### Finding a target volume per atom among crystals of three elements

Which of 12 crystals of three elements has a volume per atom of 16.3 Å³, within 0.8 Å³? We calculate the volume per atom one candidate at a time with HSE06 in the unnamed code.

The table below lists the known mean atomic mass of each candidate.

```
candidate  structure  mean atomic mass (u)
Hf2GaC          R-3m                   110
ScZrN2          R-3m                    41
Ga2PN         P4/mmm                    46
NbWMo2         F-43m                   117
LaWO4           Cmmm                    64
Sr2MgSb2      Cmc2_1                    89
GdGaO3           R3c                    55
Hf3TiN4         Pmmm                    80
SrAg2Ge2      I4/mmm                    90
HfSnO4          Cmmm                    60
HgZnTe2        I-42d                   130
CaAu2Sn2        C2/m                   134
```

We let earlier results guide the choice: for crystals of three elements, the volume per atom is mostly larger where the mean atomic mass is higher. First we compute ScZrN2 and find a volume per atom of 11.6 Å³. Since the value is too low, we choose HfSnO4, with a higher mean atomic mass of 60 u, and obtain 12.3 Å³. Too low, so we turn to a higher mean atomic mass and pick LaWO4 (64 u). The result is 14.3 Å³. The result falls short of the target. Next comes Hf3TiN4, whose mean atomic mass is higher at 80 u, and it yields 11.1 Å³. This result for Hf3TiN4 departs from the target despite its mean atomic mass, so the rule of thumb has limits. The search goes on. We need a higher mean atomic mass and take Hf2GaC, with 110 u. It returns 16.3 Å³. With this the target 16.3 Å³ is reached, and this crystal is our answer. The search uses five runs.